### Search for the share of Si replaced by Pb that gives Si3Ge3SnC (Amm2) a target formation energy

At which share of Si replaced by Pb does the formation energy of Si3Ge3SnC (Amm2) come to 0.621 eV/atom, within 0.020 eV/atom? Calculations with PBEsol, run in the unnamed code, are used to answer this. No settings other than 0, 33.3, 66.7 and 100 % are available for runs.

First, 33.3 % is tried, giving 0.382 eV/atom.
The value is too low, and the direction to go is not yet clear. A second run at 100 % gives 0.624 eV/atom.
This is within the tolerance of the target, and the search ends.